I search 12 crystals of space group Imm2 for an estimated Vickers hardness of 4.2 GPa, within 0.1 GPa, calculating each candidate in turn with PET-MAD-S 1.6+D3(BJ) in UPET 0.3.1.

From earlier calculations I already have the mean nearest-neighbour distance for every candidate:

| candidate | mean nearest-neighbour distance (Å) |
|---|---|
| In5As3P2 | 2.572 |
| Al4BSb5 | 2.513 |
| Al2Ga3Sb3As2 | 2.517 |
| In3AsP2 | 2.557 |
| AlGa2Sb2As | 2.559 |
| AlGaIn6Sb6P2 | 2.602 |
| GaIn4As5 | 2.555 |
| Al2GaIn2Sb5 | 2.678 |
| Ga2InSb3 | 2.667 |
| Al5As3P2 | 2.392 |
| Ga3SbAsP | 2.449 |
| In3SbAsP | 2.633 |

In earlier results for crystals of space group Imm2, the estimated Vickers hardness mostly went down when the mean nearest-neighbour distance went up. This guides the search.

1. For In5As3P2, the first candidate, the estimated Vickers hardness comes out as 3.9 GPa.
2. The result is below the target. Next is In3AsP2, with a smaller mean nearest-neighbour distance of 2.557 Å, which gives 4.2 GPa.

With this crystal the search is complete after two runs.